At what pressure does TeI2 (rutile) have a lattice parameter a of 8.2235 Å, to within 0.0300 Å? I find out with calculations in ABINIT, using PBE+D3(BJ). The available settings are limited to 0, 0.5, 1 and 2 GPa. No other settings can be run.

At 0 GPa the result is 8.2747 Å. With the value too high at this point, I use the fact that pressure usually shortens the lattice parameters. Accordingly I run 1 GPa next, which gives 8.0439 Å. Since 0 GPa and 1 GPa bracket the target, I try 0.5 GPa, which lies between them, and get 8.1393 Å. No available setting meets the target. The neighbouring settings 0 GPa and 0.5 GPa give results on either side of 8.2235 Å, and neither is close enough. I report 0 GPa as the closest, with 8.2747 Å, and estimate by linear interpolation that the target would be reached at about 0.19 GPa.